This study searches for the biaxial strain in the (001) plane that brings the minimum direct gap of AlGa3AsP3 (Cm) to 1.27 eV, to within 0.02 eV, using PBE calculations in VASP. Only the settings 0, +0.8, +1.6 and +2.4 % were available for the runs.

At 0 %, the first calculation gives a value of 1.49 eV.
The opening run sat at one end of the available settings, and the value it produced was too high. The remaining candidates all lie on one side, so +1.6 % comes next. Its result is 1.27 eV.
The value is close enough to the target, and the search ends after two runs.